Calculations with revPBE in VASP 6.6.1 were run on one candidate at a time to find which of 10 crystals that contain yttrium had a band gap of 2.9 eV, within 0.2 eV. Earlier calculations had already given mean nearest-neighbour distance for every candidate. These values are listed below.

```
candidate	mean nearest-neighbour distance (Å)
YSc2InN4 (I4/mmm)	2.3386
KYHf2O6 (Amm2)	2.1528
Y2O3 (P-3m1)	2.2915
YZrHf2 (Pmm2)	3.2055
YSc2GaN4 (I4/mmm)	2.2080
YScN2 (C2/m)	2.3143
Y2GaInO6 (P-6m2)	2.0957
YSc2AlN4 (I4/mmm)	2.1639
YAlO3 (R-3)	1.9941
YScGa2O6 (R3)	2.0438
```

Earlier results for crystals that contain yttrium showed that those with a larger mean nearest-neighbour distance mostly had a smaller band gap. This guided the choice of candidates. YSc2GaN4 was calculated first and gave 0.6 eV. The value was too low. The search moved to a smaller mean nearest-neighbour distance with YAlO3 (1.9941 Å), which gave 4.9 eV. A straight line through the last two results put the target at a mean nearest-neighbour distance of about 2.0936 Å. Of the remaining candidates, Y2GaInO6 came nearest, with 2.0957 Å, and it gave 2.1 eV. The last two results, joined by a straight line, suggested a mean nearest-neighbour distance of about 2.0667 Å. The next run was therefore for YScGa2O6, at 2.0438 Å, and gave 3.3 eV. Outcome of the search: no match. Following the results and the rule used to choose candidates, the mean nearest-neighbour distance of the wanted crystal was expected to lie between 2.0438 Å and 2.0957 Å. No untried candidate was in that window. The closest value, 3.3 eV, came from YScGa2O6.